## Identification of a crystal with a specified c-axis phonon-limited resistivity at 300 K among crystals that contain tungsten

Calculations with PBEsol in the unnamed code were run one candidate at a time to find which of 12 crystals that contain tungsten gives a c-axis phonon-limited resistivity at 300 K of 17 μΩ cm within 2 μΩ cm. Values of Drude plasma energy for all candidates, taken from previous calculations, were as follows.

| candidate | Drude plasma energy (eV) |
|---|---|
| ZrWC2 (P-6m2) | 3.5 |
| VWPC (R3m) | 4.1 |
| TaW3 (P4/mmm) | 7.3 |
| Nb2W3 (R-3m) | 7.0 |
| WMoSiGe (P3m1) | 3.6 |
| WMo (P4/nmm) | 7.6 |
| WMoC (R3m) | 6.2 |
| WSi2 (I4/mmm) | 2.8 |
| TaVW2 (P4/mmm) | 7.8 |
| WB2 (R-3m) | 6.7 |
| TaW2N3 (P-6m2) | 6.1 |
| WMoSi2Ge2 (P4/mmm) | 2.6 |

Among crystals that contain tungsten, earlier data showed Drude plasma energy and c-axis phonon-limited resistivity at 300 K mostly moving in opposite directions: a higher Drude plasma energy usually meant a lower c-axis phonon-limited resistivity at 300 K. Candidates were picked accordingly.

A first calculation for TaW2N3 returned 47 μΩ cm. The value was above the target. TaVW2 followed, with a higher Drude plasma energy of 7.8 eV, and yielded 7 μΩ cm. A straight line through the last two results put the target at a Drude plasma energy of about 7.4 eV. Of the remaining candidates, TaW3 came nearest (7.3 eV) and gave 4 μΩ cm. TaW3 did not follow the rule of thumb: its result moved away from the target. The Drude plasma energy alone was therefore not decisive, and further candidates were calculated. With the result too low, the search moved to a lower Drude plasma energy: WMoC (6.2 eV), which gave 16 μΩ cm. The requirement was met, and no further crystals were examined.